**In2Cu (antifluorite): mean nearest-neighbour distance controlled by strain along [001] under uniaxial stress**

At what strain along [001] under uniaxial stress does In2Cu (antifluorite) have a mean nearest-neighbour distance of 2.718 Å, within 0.001 Å? Calculations with PBEsol in VASP answer this. The data cover the settings -0.8, 0, +0.8 and +1.6 % and no others.

A first calculation at 0 % returns 2.711 Å. Given that stretching a crystal usually moves its atoms apart, and that the present result is too low, the search continues with +0.8 %. The value there is 2.715 Å. The last two runs, joined by a straight line, point to roughly +1.40 %. +1.6 % is the closest setting available and yields 2.718 Å. That result meets the target of 2.718 Å within the tolerance, so no further runs are needed.